## Target density for CsPbF3 (cubic perovskite): search over biaxial strain in the (001) plane

At which biaxial strain in the (001) plane does the density of CsPbF3 (cubic perovskite) come to 6.00 g/cm³, within 0.02 g/cm³? Calculations with WC in SIESTA are used to answer this. Calculations are available only at the following settings: -2, -1, 0, +1 and +2 %.

The first run, at −1 %, gives 5.92 g/cm³. It is known that stretching a crystal usually lowers its density. As the value was too low, the search moved to −2 %, and the result was 6.01 g/cm³. This is within the tolerance, and the search was stopped after two runs.